### On the biaxial strain in the (001) plane needed for a given density in SnO2 (I4_1/amd)

The question here is the biaxial strain in the (001) plane at which SnO2 (I4_1/amd) attains a density of 6.073 g/cm³, within 0.010 g/cm³, and it is answered by calculations with r2SCAN in the unnamed plane-wave code. Runs could be performed at -1.2, 0, +1.2 and +2.4 % and at no other settings.

The search begins at -1.2 %, which gives 6.193 g/cm³.

Here the value was too high, and stretching a crystal usually lowers its density. The next setting chosen on that basis was 0 %, giving 6.132 g/cm³.

A straight line through the last two runs reaches the target at about +1.2 %. The nearest available setting is +1.2 %, which gives 6.066 g/cm³.

The result falls within the tolerance, which concluded the search.

In the table that follows, the runs discussed above are given in chronological order.

```
strain (%),density (g/cm³)
-1.2,6.193
0,6.132
1.2,6.066
```